The aim here is to find the biaxial strain in the (001) plane at which the mean nearest-neighbour distance of TiO2 (Pbca) reaches 1.916 Å, within 0.001 Å. The calculations use Buckingham in LAMMPS. Only the settings -1.5, -0.75, 0, +0.75 and +1.5 % were available for the calculations.

Starting with 0 %, we get 1.920 Å.

The value so far is too high. Since stretching a crystal usually moves its atoms apart, the next setting should lie on the side that corrects this, so we try -1.5 %, which gives 1.913 Å.

The straight line through the last two points meets the target at roughly -0.86 %. At -0.75 %, the closest available setting, the result is 1.916 Å.

That is close enough to the target of 1.916 Å, and the search stops after three runs.